Among 13 crystals of space group R3m, one with an estimated Vickers hardness of 3.61 GPa, within 0.30 GPa, was sought. The estimated Vickers hardness was calculated for one candidate at a time with SevenNet at the SevenNet-0 level.

From earlier calculations, the following values of bulk modulus are available for the candidates.

| candidate | bulk modulus (GPa) |
|---|---|
| InB3Sb2P2 | 87 |
| GaAlAs2 | 63 |
| Si6GeSnC6 | 154 |
| GaIn4AsP4 | 53 |
| Al2Ga5Sb4P3 | 47 |
| Si2Sn2C | 57 |
| Ga5SbAs2P2 | 58 |
| Al2In3As4P | 51 |
| GaAlP2 | 78 |
| Al4SbAs2P | 65 |
| Ga7As2P5 | 69 |
| Ge2SnN4 | 183 |
| In5SbAs2P2 | 42 |

For crystals of space group R3m, it was found earlier that the estimated Vickers hardness is mostly higher where the bulk modulus is higher. This trend is used in selecting candidates.

A first calculation for Ga7As2P5 gave 4.36 GPa. The value exceeds the target. Accordingly, Ga5SbAs2P2, whose bulk modulus is lower at 58 GPa, was calculated next and yielded 3.74 GPa. This crystal is therefore the one that was sought, and the search is ended.